This search looks for the biaxial strain in the (0001) plane at which GaIn6As7 (R3m) has a density of 5.48 g/cm³, within 0.01 g/cm³. Each run uses PET-MAD-S 1.6 in UPET 0.3.1. Runs are available only at -0.5, 0, +0.5 and +1 %.

The first run, at 0 %, gives 5.51 g/cm³. The last result was too high. The next setting was chosen on the side indicated by a known effect. That effect is that stretching a crystal usually lowers its density. With +0.5 %, the value is 5.48 g/cm³. The search finished after two runs. The last result is within the tolerance.